**Search over the biaxial strain in the (001) plane for a target strain normal to the plane in Sr2NbAlO6 (P4/mmm)**

For Sr2NbAlO6 (P4/mmm), the biaxial strain in the (001) plane required for a strain normal to the plane of −0.537 % within 0.100 % is located by successive optB88-vdW runs in SIESTA 5.4.2. Calculations are available only at the following settings: -1.6, -0.8, +0.8 and +1.6 %.

The first run, at +1.6 %, gives −1.029 %.

The current value is too low. Since a crystal that is stretched in a plane usually gets thinner across it, the next run uses +0.8 % and gives −0.536 %.

As this is within tolerance of the target value, no further runs are needed.